The aim is to find the strain along [100] under uniaxial stress that gives Au2PdPt (P2/m) a density of 18.231 g/cm³, to within 0.008 g/cm³. We run calculations with PBEsol in VASP to find it. Only the following settings are possible for the runs: -1.5, -0.75, 0, +0.75 and +1.5 %.

We start at 0 %. The result is 18.266 g/cm³. The result was too high, so the setting had to change. From physics, stretching a crystal usually lowers its density. This points to +0.75 %, which gave 18.229 g/cm³. That is close enough to the target of 18.231 g/cm³. The search stops here. An interpolation between the runs puts the exact value of 18.231 g/cm³ at about +0.709 %.